**Selecting from crystals that contain selenium by volume per atom**

Which of 12 crystals that contain selenium has a volume per atom of 22.30 Å³, within 0.60 Å³? We calculate the volume per atom one candidate at a time with PBE in VASP 6.6.1.

We already have the mean atomic mass for all candidates, as listed below.

```
candidate,structure,mean atomic mass (u)
Mg3B2Se6,Pnnm,51.67
Ho3MnCrSe7,P6_3,96.21
BiAsSe4,Cm,99.96
BiPSe4,Cm,92.64
Ca2TeSe,R-3m,71.68
Cu2HgSnSe4,I-42m,95.28
Ba3SiSe,Pm-3m,103.81
ZnCuSe2,Pmc2_1,71.72
KNaNbSe2,P3m1,62.59
Cd2Hg2TeSe2S,Cmm2,117.95
CsYCdTe2Se,Cmcm,111.40
Sb4Te3Se3,C2/m,110.68
```

Earlier results for crystals that contain selenium show that those with a higher mean atomic mass mostly have a larger volume per atom. We use this to guide the choice.

For CsYCdTe2Se, the first candidate, we obtain 36.44 Å³. Too high. We move to Ca2TeSe, whose mean atomic mass is lower at 71.68 u, and get 29.53 Å³. We need to come down, so we try a lower mean atomic mass: Mg3B2Se6 at 51.67 u, which gives 21.96 Å³. That meets the target of 22.30 Å³, and this crystal is the one we were after.